## Which strain along [100] under uniaxial stress gives SiO2 (rutile) the wanted band gap

I looked for the strain along [100] under uniaxial stress that gives SiO2 (rutile) a band gap of 6.81 eV, allowing 0.01 eV either way. The calculations use mBEEF in VASP 6.6.1. The available runs cover -3, -2, -1 and 0 % and nothing in between.

The run at 0 % comes out at 6.59 eV. My first run used a setting at one end of the available range, and the value came out too low. That left only the settings on one side. I ran −1 % next, and it gave 6.65 eV.

From a straight line through the last two runs I expect the target near −3.7 %, so I go to −3 %, the closest available. The result is 6.81 eV. That is within the tolerance, so I ended the search here after three runs.